I need the strain along [111] under uniaxial stress at which CeO2 (fluorite) has a density of 6.96 g/cm³, with a tolerance of 0.01 g/cm³. To find it I ran PBE calculations in GPAW at several settings. The settings open to me are 0, +1.5, +3 and +4.5 %. Nothing in between can be run.

At 0 % the result is 6.98 g/cm³.

Status: the value is too high. From physics, stretching a crystal usually lowers its density. I therefore ran +1.5 % next, which returned 6.96 g/cm³. The result is within tolerance of the target, so no further runs are needed. Total: two runs.